Calculations with PBEsol+D3(BJ) in GPAW are used to find the strain along [010] under uniaxial stress that brings the band gap of CdGeI4 (Pm) to 1.671 eV, within 0.006 eV. The crystal structures were relaxed with PBE+D3(BJ) beforehand. Calculations are available only at the following settings: -2.25, -1.5, -0.75 and 0 %.

The first run, at -2.25 %, gives 1.630 eV.

A value that is too low at an extreme setting leaves one direction open. The search moves to -0.75 %, which gives 1.710 eV.

A straight line through the last two runs reaches the target at about -1.48 %. The nearest available setting, -1.5 %, gives 1.669 eV.

The value falls inside the tolerance around the target, 1.671 eV, and the search ends.